# Targeting a prescribed lattice parameter a of MgO (Pm-3n) via the share of Mg replaced by Zn

The target is a lattice parameter a of 5.645 Å ± 0.004 Å for MgO (Pm-3n). The share of Mg replaced by Zn is varied and each setting is evaluated with rigid-ion Morse in LAMMPS 22 Jul 2025. Calculations are available only at the following settings: 0, 16.7, 66.7, 83.3 and 100 %.

An initial run at 83.3 % gives 5.574 Å. Too low. To determine the trend, a second run is made at 16.7 %, yielding 5.632 Å. A straight line through the last two runs reaches the target at about 2 %. The nearest available setting, 0 %, gives 5.647 Å. With this result inside the tolerance, the search concludes after three runs.

The runs, in chronological order, are summarized in the following table.

```
share replaced (%),a (Å)
83.3,5.574
16.7,5.632
0,5.647
```